Value of pressure giving a required c-axis lattice thermal conductivity at 300 K for BN (wurtzite)

The c-axis lattice thermal conductivity at 300 K of BN (wurtzite) is to reach 686.1 W/(m K), within 5.0 W/(m K), by choice of the pressure. Runs use PET-MAD-S 1.6 in UPET. Runs are possible only at the following settings: 0, 3, 6 and 9 GPa.

First run at 0 GPa: 652.7 W/(m K).

Because the first run, at the end of the range, already came out too low, the search moves to the remaining side and continues with 3 GPa: 685.4 W/(m K). This meets the target within the tolerance. The search ends after two runs.